The question is this. At what strain along [100] under uniaxial stress does the mean nearest-neighbour distance of Ga4Sb2AsP (Pm) reach 2.462 Å, within 0.001 Å? We answer it with r2SCAN calculations in GPAW. The available settings are -2.4, -1.2, 0, +1.2 and +2.4 %. No others can be run.

At -2.4 %, the starting point, the value is 2.458 Å.

So far the value is too low. Since stretching a crystal usually moves its atoms apart, the search moves to -1.2 %. The result is 2.461 Å.

The result falls within the tolerance. No further runs are needed.